**Search over strain along [001] under uniaxial stress for a target volume per atom in KSi2BO6 (P2_12_12_1)**

Calculations with PET-OMat-S+D3(BJ) in UPET are used to find the strain along [001] under uniaxial stress at which the volume per atom of KSi2BO6 (P2_12_12_1) equals 12.57 Å³ to within 0.02 Å³. The available settings are limited to -3, -1.5, 0, +1.5 and +3 %, and no runs are possible in between.

A first run at 0 % gives a value of 12.34 Å³. The result so far is too low, and stretching a crystal usually gives it more volume. On that basis the search continues with +3 %, which returns 12.58 Å³. This agrees with the target within tolerance, which ends the search.